**Finding a crystal with a wanted density among crystals of three elements**

A density of 4.4 g/cm³, within 0.3 g/cm³, is wanted from one of 11 crystals of three elements. Calculations with rev-vdW-DF2 in CP2K test the candidates one after another.

The mean atomic mass is already known for each candidate.

```
candidate     structure  mean atomic mass (u)
La4Se3S           Pm-3m                   103
NaNbO3           P4/mbm                    33
HfWN2              C2/m                    98
GePbP2              R3m                    85
CdZnS2            P-4m2                    60
TaMoN2            P-6m2                    76
Rb2Pd3Se4          Fddd                    90
LiAuSb     half-Heusler                   109
Ti3SnS8           P-4m2                    43
WMo3S12              P4                    54
NaSrP             P-62m                    47
```

A guide for crystals of three elements: when the mean atomic mass is higher, the density is mostly higher. Earlier results show this. The first calculation, for La4Se3S, gives a density of 6.2 g/cm³. This lies above the target. We move to a lower mean atomic mass and pick Rb2Pd3Se4 (90 u). It gives 5.5 g/cm³. A straight line through the last two results puts the target at a mean atomic mass of about 70 u. The closest remaining candidate is TaMoN2, at 76 u. It gives 12.1 g/cm³. TaMoN2 breaks the rule, since its result moved away from the target. The mean atomic mass alone does not decide. We continue. We need to come down, so we choose NaNbO3, whose mean atomic mass is lower, at 33 u. This gives 4.5 g/cm³. This crystal fits. No further candidate is needed.